### Identifying a crystal with a prescribed maximum gap near the Fermi level among nitrogen-doped crystals

The goal was to identify which of 11 nitrogen-doped crystals has a maximum gap near the Fermi level of 1.32 eV to within 0.10 eV. For this purpose, the maximum gap near the Fermi level was calculated with PBEsol in the unnamed plane-wave code, one candidate after another.

For each candidate, the change in volume per atom obtained in earlier calculations is given in the table below.

```
candidate  crystal structure                     defect  change in volume (%)
Sr2TiGeO6              Fm-3m  N-doped, cell of 40 atoms                  0.58
YPO4                I4_1/amd  N-doped, cell of 36 atoms                  0.63
KY2CuS4                 Cmcm  N-doped, cell of 32 atoms                 -2.55
Al4SnO8                 C2/m  N-doped, cell of 39 atoms                  0.58
SiC                   P6_3mc  N-doped, cell of 48 atoms                 -0.44
CsCuC2              P4_2/mmc  N-doped, cell of 32 atoms                 -1.12
Ba2ZrSnO6             P4/mmm  N-doped, cell of 40 atoms                  0.56
MgO                rock salt  N-doped, cell of 32 atoms                  0.97
MgCdSeS                 Pmm2  N-doped, cell of 32 atoms                 -3.13
GeO2                  P3_121  N-doped, cell of 27 atoms                  0.18
Zn4SiSnO8              F-43m  N-doped, cell of 56 atoms                  0.01
```

Among nitrogen-doped crystals, earlier results indicate that a larger change in volume per atom is mostly accompanied by a larger maximum gap near the Fermi level. This relation was used to select the next candidate.

1. For the first candidate, N-doped KY2CuS4, we obtain a maximum gap near the Fermi level of 0.75 eV.
2. This is below the target, so we turned to a crystal with a larger change in volume per atom, namely N-doped SiC (-0.44 %), which gives 1.25 eV.

The crystal thus meets the target of 1.32 eV within the tolerance and is the one the search was aimed at.